Screening crystals of three elements for a target volume per atom

The task was to identify which of 14 crystals of three elements has a volume per atom of 15.64 Å³ within 0.70 Å³. The volume per atom was computed successively for individual candidates with PET-OMat-S in UPET 0.3.1. The following table gives the known mean atomic mass of each candidate.

| candidate | mean atomic mass (u) |
|---|---|
| Al5GaP6 (P31m) | 32.54 |
| TiAl4W (F222) | 56.61 |
| VGe2Sn (P-4m2) | 78.73 |
| SnPbCl4 (R-3m) | 77.95 |
| HfBrCl (P4/nmm) | 97.95 |
| Co6MoSi6 (P6/mmm) | 47.54 |
| TaVGe2 (R-3m) | 94.29 |
| AlAuTe2 (R3m) | 119.79 |
| Al5Cu3Ag2 (C2/m) | 54.13 |
| FeCo3B2 (Fmm2) | 42.38 |
| NiAg2Sn (Heusler) | 98.29 |
| Si3Sn2C3 (R3m) | 44.71 |
| HfSn3O8 (Pmmm) | 55.22 |
| GdYAs2 (R-3m) | 99.00 |

For crystals of three elements, earlier results indicate that the volume per atom is mostly larger where the mean atomic mass is higher. The search made use of this relation.

The first candidate, GdYAs2, gives a volume per atom of 25.24 Å³. The value lies above the target. The next candidate, HfSn3O8, has a lower mean atomic mass of 55.22 u and gives 12.66 Å³. Fitting a straight line to the last two points, the target corresponds to a mean atomic mass near 65.59 u. TiAl4W, at 56.61 u, is the nearest candidate left and yields 15.90 Å³. The result lies within the tolerance, and this crystal is therefore the one sought.